We ask what pressure brings the minimum direct gap of K3Sb (Fm-3m) to 2.57 eV, allowing a deviation of 0.04 eV. The answer is sought through calculations with HSE06@PBE in GPAW 26.7.0. All structures had first been relaxed with LDA, and the present calculations were carried out on these relaxed structures. Runs are possible at no settings other than 0, 1, 2, 3 and 4 GPa, so the question can be answered only to within the spacing of this set.

The first run, at 4 GPa, gives 2.69 eV. The search began at an end of the available settings, where the result proved too high. With every remaining option on the opposite side, the natural next step was 3 GPa, and it produced 2.55 eV. The value is within the tolerance, so the search stops at this point.